At which biaxial strain in the (001) plane does the effective hole mass of Sr4P2O (I4/mmm) come to 0.482 mₑ, within 0.007 mₑ? The search answers this with PBE+D3 calculations in CP2K. Calculations are available only at 0, +1.5, +3 and +4.5 %.

A first calculation at 0 % yields 0.589 mₑ.

A value that is too high came from the first run. That run used a setting at the end of the range. The remaining candidates all lie on one side. +3 % comes next. The result is 0.487 mₑ.

This value is close enough to the target. The search is complete.